# Finding the biaxial strain in the (001) plane that gives SiC7 (P-43m) a chosen minimum optical phonon frequency

In this example we want to find the biaxial strain in the (001) plane at which the minimum optical phonon frequency of SiC7 (P-43m) comes to 513.77 cm⁻¹, within 0.40 cm⁻¹. We answer this with calculations using PBEsol in VASP 6.6.1. Only 0, +0.8, +1.6 and +2.4 % are available as settings for the runs, and any answer must be chosen from among them.

We begin with a first run at 0 %, which gives 521.81 cm⁻¹. Since the first run sat at the edge of the available settings and its value was too high, all remaining candidates lie on one side. Of these, +1.6 % comes next, and it gives 516.67 cm⁻¹.

The last two runs define a straight line that crosses the target at around +2.50 %. At +2.4 %, the closest setting to that, the result is 513.76 cm⁻¹. This is close enough to 513.77 cm⁻¹ to count as a match, so no further runs are needed. In total we made three runs.

The following table sums up each run discussed so far, starting with the earliest.

| strain (%) | min. optical phonon at Γ (cm⁻¹) |
|---|---|
| 0 | 521.81 |
| 1.6 | 516.67 |
| 2.4 | 513.76 |